Problem: which of 8 crystals that contain gallium has a minimum direct gap of 2.44 eV, within 0.10 eV? I calculate the minimum direct gap with DSH in VASP, one candidate at a time. The geometries come from a prior relaxation with PBEsol.

For every candidate the mean atomic mass is known beforehand:

```
candidate,structure,mean atomic mass (u)
Al2GaSb3,Imm2,81
Al2GaN3,Imm2,28
Al2GaP3,Imm2,36
Al2GaAs3,Imm2,58
ScGaN2,Pmc2_1,36
GaBN2,P3m1,27
GaO,Immm,43
Sc2GaInN4,P2/m,41
```

Earlier results for crystals that contain gallium show that those with a higher mean atomic mass mostly have a smaller minimum direct gap. I use this to choose the next candidate.

The first candidate is GaBN2. Its minimum direct gap is 5.23 eV. Too high. I move to a higher mean atomic mass and choose Al2GaAs3 (58 u), which gives 2.43 eV. With this I have found the crystal for the target of 2.44 eV after two runs.